Screening crystals of space group Pmm2 by maximum zone-centre phonon frequency without LO shift

Among 10 crystals of space group Pmm2, one with a maximum zone-centre phonon frequency without LO shift of 179.67 cm⁻¹, within 10.00 cm⁻¹, is wanted. The calculations are done with PET-OMat-S in UPET 0.3.1, candidate by candidate. For each candidate we already have the mean nearest-neighbour distance from previous calculations:

```
candidate     mean nearest-neighbour distance (Å)
Ni3Cu2AgSn2                                  2.64
Pd2PtRuSi8                                   2.46
CuAg2Sn                                      2.87
ZrHf2NbO8                                    2.07
ZrHf2TiSi4                                   2.68
PtIrW2                                       2.75
YScIn2N4                                     2.32
Nb4Zn3Ga6Si3                                 2.64
Sc2ZrNbAg4                                   2.93
Ta3NbP4                                      2.54
```

For crystals of space group Pmm2, a larger mean nearest-neighbour distance has mostly gone together with a lower maximum zone-centre phonon frequency without LO shift in earlier results, and this helps us decide which candidate to try.

For ZrHf2NbO8, the first candidate, the calculated maximum zone-centre phonon frequency without LO shift is 668.24 cm⁻¹. Since the result is above the target, we look for a larger mean nearest-neighbour distance. PtIrW2, at 2.75 Å, gives 185.22 cm⁻¹. That is close enough to 179.67 cm⁻¹, and the search among the crystals is complete.